NbInC2 (P6_3mc) and the biaxial strain in the (0001) plane needed for a target effective hole mass

This search asks which biaxial strain in the (0001) plane gives NbInC2 (P6_3mc) an effective hole mass of 1.020 mₑ, to within 0.030 mₑ. Each step is a GLLB-SC calculation in GPAW. A prior relaxation with PBEsol fixes the crystal structures used here. Only the settings -4.5, -3, -1.5 and 0 % are available for calculation.

The search opens at 0 % with a result of 0.679 mₑ. The search starts at an extreme setting, and the value there is too low. That leaves only one direction to go. Setting -1.5 % comes next and yields 0.857 mₑ. A straight line through the last two runs reaches the target at about -2.9 %. The nearest available setting is -3 %, and it gives 1.030 mₑ. This result lies close enough to the target of 1.020 mₑ, and the search ends after three runs.